Calculations with PBEsol+D3(BJ) in GPAW 26.7.0 were run to find the thickness of a film with (11-20) faces that brings the ionisation energy of Zn2SeS (P3m1) to 6.067 eV, within 0.005 eV. With PBE, the crystal structures had been relaxed prior to the calculations reported here. Calculations can only be run at 4, 5.9, 7.9 and 9.9 Å.

With the first setting, 4 Å, the value is 6.077 eV. A value that is too high, from a first run at an extreme setting, leaves settings on one side only. Next in line was 5.9 Å, which gave 6.065 eV. With 6.065 eV at 5.9 Å, the target of 6.067 eV is met after two runs.